For Zn4TeSe2S (Pmm2), a volume per atom of 22.856 Å³ is wanted, within 0.020 Å³. The strain along [100] under uniaxial stress that gives it is found from PBEsol calculations in GPAW. Available settings: -2, -1, 0, +1 and +2 %. No other settings can be run.

A first run at −1 % gives 22.686 Å³. The present value is too low. The side to search is set by a known relation: stretching a crystal usually gives it more volume. Accordingly 0 % is used. It yields 22.774 Å³. By a linear estimate, about +0.9 % is needed. This is rounded to +1 %. There, 22.867 Å³ is obtained. This is within the tolerance, and the search ends.